Li2ScRhO4 (P-3m1): setting the lattice parameter a by varying the pressure

The aim is to find the pressure that brings the lattice parameter a of Li2ScRhO4 (P-3m1) to 3.12 Å, with a tolerance of 0.01 Å. Runs were done with SevenNet-0+D3(BJ) in SevenNet 0.13.0. Calculations can be carried out at 0, 2.5, 5 and 7.5 GPa only.

Starting at 0 GPa, the result is 3.16 Å. The value so far is too high. Since pressure usually shortens the lattice parameters, the next run uses 2.5 GPa, which gives 3.14 Å.

A straight line through the last two runs reaches the target at about 5.0 GPa. The nearest available setting is 5 GPa, which gives 3.12 Å. This falls within the tolerance, so the search is complete after three runs.

All runs described above are listed below in the order in which they were carried out.

| pressure (GPa) | a (Å) |
|---|---|
| 0 | 3.16 |
| 2.5 | 3.14 |
| 5 | 3.12 |